For TiCoSb (half-Heusler), the aim is to find the biaxial strain in the (001) plane at which the volume per atom comes to 17.9 Å³ within 0.1 Å³. Calculations with rVV10, carried out in Quantum ESPRESSO 7.5, settle the matter. The calculations, however, can be carried out only at the settings -1.2, 0, +1.2 and +2.4 %, and the answer must therefore be sought among these values.

The search opens with a run at 0 %, which gives 17.3 Å³.

It is known that stretching a crystal usually gives it more volume. With the current value too low, this fixes the side on which the search must continue, and the run with +2.4 % returned 17.9 Å³. This lies within the tolerance, and the search ends here.